Setting the lattice parameter c of Si3Sn5 (Cm) by varying the share of Sn replaced by C

Our question concerns Si3Sn5 (Cm): which share of Sn replaced by C yields a lattice parameter c of 7.5128 Å within 0.0200 Å? We proceed by running PET-MAD-S 1.6 calculations in UPET 0.3.1. Since calculations could be done at 0, 5, 10 and 20 % only, the question must be answered among these values.

A first calculation at 10 % yields 7.2549 Å.

This is too low, and a single run does not tell us which way to move, so a second run is made at 0 %. It gives 7.5243 Å.

This is within the tolerance, so the search ends here.

If we interpolate between the runs, we find that precisely 7.5128 Å corresponds to about 0.43 %.